We want to find the biaxial strain in the (001) plane at which Ga8SbAs6P (Pmm2) has a minimum direct gap of 0.443 eV, to within 0.010 eV, using PBEsol calculations in SIESTA. Calculations are available only at the following settings: -2, -1, 0, +1 and +2 %.

The search opens with a run at +2 %, which gives 0.201 eV. The opening run was placed at the edge of the range of settings. Its result fell short of the target, which leaves only the settings on one side to explore. Moving to +1 % gives 0.346 eV. A straight line through the last two runs reaches the target at about +0.3 %. The nearest available setting is 0 %, which gives 0.440 eV. The result lies within the tolerance of the target value, so no further runs are needed.